**Tuning the biaxial strain in the (11-20) plane to reach a chosen volume per atom in Sc3GeC2 (P6_3/mmc)**

The goal is a volume per atom of 15.260 Å³ for Sc3GeC2 (P6_3/mmc), within 0.020 Å³. We look for the biaxial strain in the (11-20) plane that gives it. The runs use MACE-MPA-0 in MACE 0.3.16. There are runs at -2.25, -1.5, -0.75 and 0 %. Those are the only settings we can use.

First try: 0 %. That gives 15.408 Å³. Right now we are too high. From physics, stretching a crystal usually gives it more volume. So the next run should use -1.5 %. That run gives 15.107 Å³.

Draw a straight line through the last two runs. It hits the target at about -0.74 %. The nearest setting we can use is -0.75 %, and it gives 15.253 Å³. This meets the target 15.260 Å³ within the tolerance. No more runs are needed.